Task: among 12 crystals that contain lead, find one with a width of the top valence band of 1.5 eV (tolerance 0.1 eV). Method: PBEsol, in the unnamed plane-wave code, one candidate per run.

Values of volume per atom from earlier calculations are as follows.

| candidate | structure | volume per atom (Å³) |
|---|---|---|
| CsPbCl3 | cubic perovskite | 35.5 |
| PbS | zinc blende | 35.0 |
| PbBrF | PbFCl type | 20.9 |
| PbZrO3 | R3c | 14.2 |
| BaPbO3 | Imma | 15.7 |
| PbTiO3 | P4mm | 12.7 |
| PbF2 | Pnma | 15.8 |
| PbTiO3 | cubic perovskite | 12.0 |
| PbF2 | fluorite | 17.1 |
| PbS | rock salt | 25.7 |
| PbS | P6_3/mmc | 31.4 |
| PbSe | rock salt | 28.4 |

Earlier results for crystals that contain lead show that those with a larger volume per atom mostly have a larger width of the top valence band. This guides the choice among the candidates.

1. Run 1, CsPbCl3: 2.5 eV.
2. Since the last result is too high, the next candidate has a smaller volume per atom: PbS (rock salt), at 25.7 Å³, giving 3.6 eV.
3. Against the rule of thumb, PbS (rock salt) moved the result away from the target. Volume per atom alone does not decide, and the search goes on. Since the last result is too high, the next candidate has a smaller volume per atom: PbTiO3 (cubic perovskite), at 12.0 Å³, giving 1.3 eV.
4. Estimate (straight line, last two results): volume per atom of 13.2 Å³. Remaining candidate closest to it: PbTiO3 (P4mm), 12.7 Å³. Result: 1.5 eV.

The target is 1.5 eV, and this crystal meets it. Total: four runs.